The task is to find the strain along [0001] under uniaxial stress at which ZnO (wurtzite) has a volume per atom of 12.52 Å³, within 0.01 Å³. The runs use MACE-MPA-0 in MACE. Only the following settings are available: 0, +0.75, +1.5 and +2.25 %.

At 0 %, the first run gives 12.42 Å³. Because stretching a crystal usually gives it more volume and the current value is too low, the next setting to try is +0.75 %. This yields 12.45 Å³.

Draw a straight line through the last two results. It meets the target at roughly +2.50 %. Next run: +2.25 %, giving 12.52 Å³. The tolerance is met. The search stops here.